## The search for a specified density among crystals that contain lithium

Among 11 crystals that contain lithium, we seek one with a density of 4.60 g/cm³ (within 0.30 g/cm³). Candidates are calculated singly, with r2SCAN in VASP, until one meets this.

The mean atomic mass is already known for every candidate and is listed in the table below.

```
candidate              mean atomic mass (u)
LiTaSe3 (R3c)                            85
Cs2LiLaBr6 (Fm-3m)                       89
K5LiS3 (P-62m)                           33
LiZnC12 (P6/mmm)                         15
LiGdHg2 (Heusler)                       141
Li3InMo2As2O14 (P-1)                     32
LiCo2Ge (Heusler)                        49
LiMg2Ag3 (P-3m1)                         63
Li6BrClO2 (P4/mmm)                       19
LiAu3 (I4/mmm)                          149
LiScSn (half-Heusler)                    57
```

Since earlier results for crystals that contain lithium show the density mostly to be higher when the mean atomic mass is higher, the candidates are chosen with this in mind.

The search begins with LiMg2Ag3, for which the calculation gives 6.08 g/cm³. The result is above the target. We therefore move to a lower mean atomic mass and take LiCo2Ge (49 u), which gives 7.71 g/cm³. This goes against the rule of thumb: LiCo2Ge lies further from the target than before. Mean atomic mass is therefore not all that matters, and we carry on. As the result lies above the target, the next choice is LiZnC12, with a lower mean atomic mass of 15 u. It gives 2.15 g/cm³. From the last two results, a straight line suggests a mean atomic mass of about 30 u. The remaining candidate closest to this is Li3InMo2As2O14 (32 u), giving 4.43 g/cm³. The result fits the target, so this is the crystal in question. In all, four runs were made.